Locating the thickness of a film with (100) faces at which CaSi (Cmcm) reaches a target density of states near the Fermi level

Search over thickness of a film with (100) faces for CaSi (Cmcm). Goal: density of states near the Fermi level 0.750 states/eV per atom ± 0.030 states/eV per atom. Each run uses r2SCAN in VASP. Structures: relaxed with PBEsol prior to these calculations. The available settings are limited to 4.5, 6.7, 9 and 11.2 Å.

Run 1 at 9 Å yields 0.483 states/eV per atom.

The result falls short of the target, but one point does not fix the direction. Second run at 4.5 Å: 1.021 states/eV per atom.

Bracketed by 4.5 Å and 9 Å. The run at 6.7 Å gives 0.738 states/eV per atom.

The result lies within tolerance. Total: three runs.